The mean nearest-neighbour distance of LiBi (P4/mmm) as a function of thickness of a film with (110) faces

The aim is to determine at which thickness of a film with (110) faces the mean nearest-neighbour distance of LiBi (P4/mmm) reaches 3.09 Å, within 0.01 Å. This is addressed with calculations at the PBEsol level in GPAW. Calculations are available only at 4.7, 9.4, 14.1 and 18.8 Å.

At 9.4 Å, the starting point, the calculation gives 3.02 Å. The value lies below the target, but with only one point the direction in which to proceed is undetermined. A run at 14.1 Å gives 3.07 Å.

The target has not yet been reached, although the last step went the right way. The next calculation is carried out beyond the previous setting, at 18.8 Å, giving 3.09 Å. This is within the tolerance of the target, and the search ends here.